Screening crystals that contain indium by their longitudinal speed of sound

Here we search 10 crystals that contain indium for one with a longitudinal speed of sound of 4.264 km/s, accepting a deviation of 0.050 km/s. The calculations, made one candidate at a time, use PBE in VASP.

For every candidate the mean atomic mass is already known, as listed in the following table.

| candidate | structure | mean atomic mass (u) |
|---|---|---|
| In6SbAs2P3 | P31m | 87.79 |
| ScInCdSe4 | P222 | 84.01 |
| InSb | wurtzite | 118.29 |
| AlInSbP | Pmm2 | 73.63 |
| In2AsP | P3m1 | 83.88 |
| LiInS2 | I-42d | 46.47 |
| Sc5InN6 | R32 | 35.30 |
| In5AsP4 | Imm2 | 77.29 |
| InP | WC type | 72.90 |
| AlIn2As2P | I-4m2 | 72.91 |

Within crystals that contain indium, earlier results show that the longitudinal speed of sound is mostly lower when the mean atomic mass is higher. This observation guides the choice that follows.

1. The first candidate is InP, with a calculated longitudinal speed of sound of 4.092 km/s.
2. Because this is too low, the next run is for LiInS2, a crystal with a lower mean atomic mass (46.47 u). It yields 4.244 km/s.

Its value matches the target of 4.264 km/s within the tolerance, so this crystal is the one we sought.